Calculations with PBEsol (Quantum ESPRESSO) are used to find the pressure that brings the minimum optical phonon frequency of KYMgN2 (P-4m2) to 51.0 cm⁻¹, within 1.0 cm⁻¹. Calculations are available only at the following settings: 0, 1, 2, 3 and 4 GPa.

The first run, at 0 GPa, gives 44.9 cm⁻¹. With the first result, obtained at the end of the range, lying below the target, the remaining candidates all lie on one side. 1 GPa follows and yields 51.5 cm⁻¹. This lies within the tolerance, and the search ends.